ZnAl2SnO6 (P-3m1): finding the right biaxial strain in the (0001) plane for a target maximum zone-centre phonon frequency without LO shift

So for ZnAl2SnO6 (P-3m1), we're looking for the biaxial strain in the (0001) plane where the maximum zone-centre phonon frequency without LO shift comes out at 899 cm⁻¹, within 4 cm⁻¹. The runs are PBE+D3(BJ), done in VASP. The choices are -2, -1, 0, +1 and +2 %. Those are the only settings we can run.

Start with 0 %. It comes out at 851 cm⁻¹. We're below the target. Which way to move? One run can't say. So we try -1 %, and get 868 cm⁻¹. A linear estimate from the last two runs says about -2.8 %. Closest available is -2 %. It gives 899 cm⁻¹. This one is within the tolerance. So we are finished. It took three runs.